Exercise: at which biaxial strain in the (11-20) plane does the density of ZnHgS2 (P3m1) reach 6.054 g/cm³, within 0.009 g/cm³? We answer this with PBEsol calculations in VASP 6.6.1. Consider only -1, 0, +1 and +2 %, since runs at any other setting are not possible here.

We begin at 0 % and obtain 6.172 g/cm³.

With the value too high, the next setting is chosen on the side indicated by the fact that stretching a crystal usually lowers its density. This is +2 %, and the result is 6.055 g/cm³.

The value is accepted. In total, two runs were made.